Question: which of 11 crystals of space group R3m that contain sulfur reaches a band gap of 0.44 eV, to within 0.06 eV? Candidates are run one after another with HSE06 in VASP 6.6.1. Before these calculations, all structures had been relaxed with PBE+D3(BJ). The mean atomic mass is already known for every candidate and is listed below.

| candidate | mean atomic mass (u) |
|---|---|
| Bi2Sb2Te2Se3S | 119 |
| BiSbS3 | 85 |
| Al2SeS | 41 |
| WSeS | 98 |
| Sb3AsTe5S | 111 |
| Bi4Te3S3 | 131 |
| MoTeS | 85 |
| ScBiTe2S | 108 |
| PtSO | 81 |
| BiSb3Te5S | 124 |
| W3MoS8 | 75 |

The choice is guided by earlier results for crystals of space group R3m that contain sulfur, where the band gap is mostly smaller when the mean atomic mass is higher.

We start with MoTeS, which gives 0.78 eV. Since that is too high, we pick WSeS, whose mean atomic mass is higher at 98 u. Its result is 1.35 eV. That went the wrong way: WSeS is further from the target, which shows that the mean atomic mass doesn't decide everything. We carry on. Since that is too high, we pick BiSb3Te5S, whose mean atomic mass is higher at 124 u. Its result is 0.40 eV. This is the crystal the search was after, found after three runs.